The question here is which of 14 crystals of space group Im-3m has a mean nearest-neighbour distance of 2.749 Å, within 0.010 Å. We calculate the mean nearest-neighbour distance one candidate at a time with EAM in LAMMPS.

For every candidate we already know the mean atomic mass, listed below.

| candidate | mean atomic mass (u) |
|---|---|
| Zr3Cu4Pd | 79.28 |
| Ta7Ag | 171.81 |
| Al7Pt3 | 77.41 |
| TiMo7 | 89.94 |
| Al4Co3Ni | 42.93 |
| Ag5W3 | 136.36 |
| TaW7 | 183.48 |
| Al4CoNi3 | 42.87 |
| Fe4Co3Pd | 63.32 |
| Fe4Co3Pt | 74.41 |
| Fe4Co3Ni | 57.36 |
| W3Mo5 | 128.91 |
| Au7Mo | 184.34 |
| Al12Cu3Pt | 44.34 |

Earlier results for crystals of space group Im-3m show that those with a higher mean atomic mass mostly have a larger mean nearest-neighbour distance, and we use this to guide the choice.

Our first choice is Ta7Ag, and we get 2.866 Å. The result exceeds the target. The next choice, Ag5W3, has a lower mean atomic mass of 136.36 u and gives 2.789 Å. A straight line through the two latest results crosses the target at a mean atomic mass of about 117.94 u. So we pick W3Mo5, with 128.91 u, and get 2.740 Å. That settles it: this is the crystal we were looking for, found after three runs.